# Target maximum zone-centre phonon frequency without LO shift of GaN (wurtzite) and the corresponding biaxial strain in the (0001) plane

A maximum zone-centre phonon frequency without LO shift of 642.58 cm⁻¹, within 1.00 cm⁻¹, was sought for GaN (wurtzite) by varying the biaxial strain in the (0001) plane. All runs were performed with PBE in VASP 6.6.1. Only the values 0, +1.5, +3 and +4.5 % can be sampled in the calculations.

A first run was made at +3 % and gave 633.00 cm⁻¹.

As the value was too low and the direction of change was not yet known, a second run was made at +4.5 %. It gave 624.74 cm⁻¹.

A straight line through the last two runs reaches the target at about +1.3 %. The nearest available setting, +1.5 %, gave 642.36 cm⁻¹.

With this, the target was reached to within the tolerance after three runs in total.